This section finds the biaxial strain in the (001) plane at which the Fermi velocity of TiRh (P4/mmm) comes to 3.59 ×10⁵ m/s, within 0.02 ×10⁵ m/s, using calculations with r2SCAN-L in VASP 6.6.1. Calculations are available only at -2, -1, 0, +1 and +2 %.

A first run at 0 % yields 3.46 ×10⁵ m/s. The value is too low, and a single run does not tell which direction to take, so a second run follows at +2 %, giving 3.34 ×10⁵ m/s. A linear estimate from the two latest runs gives about -2.2 %. Running at -2 %, the closest available setting, yields 3.66 ×10⁵ m/s. By a linear estimate from the last two runs, the target lies at about -1.1 %. The closest setting that can be used is -1 %, and it gives 3.55 ×10⁵ m/s. The settings -2 % and -1 % are neighbours, and the target of 3.59 ×10⁵ m/s lies between their results, yet neither result falls within the tolerance. The closer of the two is -1 %, with 3.55 ×10⁵ m/s. A straight line between the two results would reach the target at about -1.4 %.